The goal is a density of 9.091 g/cm³ for PtSeS (P3m1), within 0.007 g/cm³. We vary the biaxial strain in the (0001) plane and calculate with PBE+D3(BJ) in VASP 6.6.1. Calculations are available only at 0, +0.8, +1.6 and +2.4 %.

A first run at 0 % yields 9.231 g/cm³. Because stretching a crystal usually lowers its density, a result that is too high points to +0.8 %. That setting gives 9.188 g/cm³. A straight line through the last two runs reaches the target at about +2.60 %. The nearest available setting is +2.4 %. It gives 9.088 g/cm³. The target is reached within the tolerance. In total, three runs were made.

The following table gives every run in sequence.

| strain (%) | density (g/cm³) |
|---|---|
| 0 | 9.231 |
| 0.8 | 9.188 |
| 2.4 | 9.088 |